## Finding the share of Sn replaced by Ge that gives YPtSn (half-Heusler) a chosen mean nearest-neighbour distance

For YPtSn (half-Heusler), the mean nearest-neighbour distance is to reach 2.770 Å, within 0.004 Å. The share of Sn replaced by Ge needed for this is found with PBEsol calculations in the unnamed plane-wave code. The available runs are limited to 0, 25, 50, 75 and 100 %.

The first run, at 25 %, gives 2.809 Å.

The value is too high. The direction is not yet known. A second run at 0 % gives 2.843 Å.

A straight line through the last two points crosses the target at about 54 %. The run at 50 %, the nearest setting, gives 2.794 Å.

A linear estimate from the last two runs puts the target near 74 %. The closest available setting is 75 %, which gives 2.769 Å.

This meets the target of 2.770 Å within the tolerance. The search is complete.